Finding the share of Sr replaced by La that gives Sr2Bi (I4/mmm) a chosen lattice parameter a

We want the share of Sr replaced by La that brings the lattice parameter a of Sr2Bi (I4/mmm) to 4.8015 Å, to within 0.0200 Å. Calculations with r2SCAN in VASP are used to find it. The workflow can run calculations only at 0, 25, 50, 75 and 100 %.

The search begins with a run at 0 %, which gives 5.1239 Å.

The first run used the setting at one end of the available range, and its result was too high. That leaves only the settings on one side, so the workflow moves on to 50 %, which gives 4.9316 Å.

A straight line through the last two runs reaches the target at about 84 %. The nearest setting available is 75 %, which gives 4.8139 Å.

That is close enough to 4.8015 Å to fall within the tolerance, and the search stops after three runs.